Setting the band gap of Si2GeN4 (Pm) by strain along [100] under uniaxial stress

This search finds the strain along [100] under uniaxial stress that gives Si2GeN4 (Pm) a band gap of 3.93 eV, within 0.01 eV. Each run is a GFN1-xTB calculation in tblite. The accessible settings are limited to 0, +0.5, +1 and +1.5 %.

The first run, at 0 %, gives 3.96 eV. Starting from an end of the range gave a value that was too high. All remaining settings lie on one side, and +1 % is next. The result is 3.89 eV. The linear estimate from the last two runs is about +0.43 %. The closest setting available is +0.5 %, which gives 3.93 eV. Result: +0.5 %, giving 3.93 eV, which meets the target after three runs.

The complete list of runs, in the sequence they were carried out, is given here.

```json
[
  {"strain (%)": 0, "band gap (eV)": 3.96},
  {"strain (%)": 1, "band gap (eV)": 3.89},
  {"strain (%)": 0.5, "band gap (eV)": 3.93}
]
```